## A screen of crystals of space group C2/m for a given density

Which of 13 crystals of space group C2/m has a density of 14.938 g/cm³, within 0.200 g/cm³? We calculate the density for one candidate at a time, with PBEsol in VASP.

For each candidate we already know the mean atomic mass:

```
candidate  mean atomic mass (u)
ZnFeO2                     38.3
FeRuBi2O6                  67.1
Li2VFeS4                   31.1
Cd2TeS                     96.1
NbNO                       41.0
Ti2SiGe                    49.1
Ag2BiPS4                   73.0
Mg2Mn3O8                   26.3
BiP6                       56.4
GeSnSeS3                   61.1
Ta5WC6                     96.7
HfTi3Se8                   79.5
FeCo2Se4                   69.9
```

For crystals of space group C2/m, earlier results link mean atomic mass and density. Where the mean atomic mass is higher, the density is mostly higher too. This helps us pick candidates. We start with NbNO. The result is 5.090 g/cm³. Too low. We need a higher mean atomic mass, so we take Ta5WC6 (96.7 u). It gives 14.814 g/cm³. With this crystal the search is complete.